At which pressure does the lattice parameter c of TiSi (Pnma) reach 4.9791 Å, within 0.0040 Å? We answer this with PET-OMat-S calculations in UPET. Runs can be performed at 0, 2, 4 and 6 GPa, but not at any intermediate setting.

At 4 GPa, the first result is 4.9681 Å. Given that pressure usually shortens the lattice parameters, we step from a result that is too low to 0 GPa. There we find 5.0073 Å.

Drawing a straight line through the latest two points puts the target near 2.9 GPa. At 2 GPa, the closest setting, the result is 4.9872 Å. No available setting meets the tolerance. The neighbours 2 GPa and 4 GPa bracket the target of 4.9791 Å, and 2 GPa comes closest at 4.9872 Å. Linear interpolation puts the target near 2.8 GPa.